For AlFeBi2O6 (C2/m), we want a density of 9.113 g/cm³ (within 0.020 g/cm³) and ask which pressure gives it. Calculations with AM05 in SIESTA were used to find out. The calculations could be done at 0, 2, 4 and 8 GPa only.

We started at 0 GPa and got 8.992 g/cm³.

Our current value is too low. From physics we expect that pressure raises the density. Following that, we chose 2 GPa, and it gave 9.100 g/cm³. We stopped here, since this result is within the tolerance. In total the search took two runs.